A target maximum zone-centre phonon frequency without LO shift of 341.90 cm⁻¹, with a tolerance of 0.70 cm⁻¹, is set for SiSn (wurtzite). The required biaxial strain in the (0001) plane is located by calculations with optB88-vdW in SIESTA 5.4.2. Runs are possible only at the following settings: -0.5, 0, +0.5 and +1 %.

A value of 329.57 cm⁻¹ results from the initial run at +1 %. The first run was made at one end of the available settings, and its value was too low. Only settings on one side remain, so +0.5 % was run next. It gave 335.73 cm⁻¹. A linear estimate from the last two runs places the target at about 0.00 %. The run is made at 0 %, the nearest available setting, and gives 341.58 cm⁻¹. This is within the tolerance, and the search ends after three runs.